Question: at which biaxial strain in the (010) plane does the volume per atom of Co5Ru3 (Pmm2) reach 11.49 Å³, within 0.05 Å³? We answer it with calculations using LDA in VASP. The available settings are -3, -1.5, 0, +1.5 and +3 %. There are no runs at any other setting.

Starting point: 0 %, which gives 11.04 Å³. Current value: too low. The physics says that stretching a crystal usually gives it more volume, so the next setting is +1.5 %, and it yields 11.27 Å³. On a straight line through the last two results, the target sits at about +2.9 %. At +3 %, the nearest setting, we get 11.51 Å³. Inside the tolerance. The search finishes after three runs.